Finding a crystal with a chosen density among crystals of space group P-3m1

Which of 13 crystals of space group P-3m1 has a density of 6.40 g/cm³, within 0.30 g/cm³? We calculate the density with PET-OMat-S in UPET, one candidate at a time. We already know the mean atomic mass of all candidates, as the following table shows.

```
candidate	mean atomic mass (u)
La2O3	65.2
ScAl2FeO6	25.1
MgPb2Se3	112.6
TaV	115.9
Co3Pt2	113.4
Ta2NbCo9	82.1
Ho2TeO2	97.9
Al2GaAs3	58.1
SrLa2Sn3O9	57.7
ZrHf2CN2	81.4
Sc5RuN6	34.2
GaAlN2	31.2
Sc2O3	27.6
```

We can use what earlier results tell us about crystals of space group P-3m1. In these, the ones with a higher mean atomic mass mostly also have a higher density, and this steers the search.

Starting with ZrHf2CN2, we find a density of 11.14 g/cm³. That is too high, so next we take a crystal with a lower mean atomic mass: Sc5RuN6, whose mean atomic mass is 34.2 u. It gives 5.09 g/cm³. The value lies below the target, so we turn to Al2GaAs3, whose mean atomic mass of 58.1 u is higher. It comes out at 5.07 g/cm³. With Al2GaAs3 we ended up further from the target, contrary to the rule of thumb. Clearly mean atomic mass does not decide everything, and we continue. We are too low, which points to a crystal with a higher mean atomic mass. With 65.2 u, La2O3 fits, and it gives 6.52 g/cm³. This crystal matches the target of 6.40 g/cm³, so the search ends after four runs.